Finding the strain along [110] under uniaxial stress that gives Na2TaNbO6 (Fm-3m) a target volume per atom

At which strain along [110] under uniaxial stress does the volume per atom of Na2TaNbO6 (Fm-3m) reach 12.23 Å³, within 0.01 Å³? Calculations with PBEsol in VASP 6.6.1 answer this. Calculations are available only at the following settings: -1, 0, +1 and +2 %.

The search begins at +2 %, with a result of 12.38 Å³. The value so far is too high. Since stretching a crystal usually gives it more volume, the next run moves to 0 %, which gives 12.29 Å³. The linear estimate from the last two runs is about -1.3 %. We take -1 %, the nearest setting available, and obtain 12.24 Å³. Here the result meets the tolerance, and the search ends.